Which biaxial strain in the (111) plane gives Ir (fcc) a density of 21.50 g/cm³ within 0.04 g/cm³? Runs with PBE in VASP answer this. Runs are possible only at -0.75, 0, +0.75 and +1.5 %.

At −0.75 %: 22.23 g/cm³. As stretching a crystal usually lowers its density, a value that is too high points to +0.75 %. That run gives 21.75 g/cm³. A straight line through the last two results points to about +1.53 %. The nearest setting, +1.5 %, gives 21.51 g/cm³. That matches 21.50 g/cm³ within tolerance, and the search stops here, after three runs.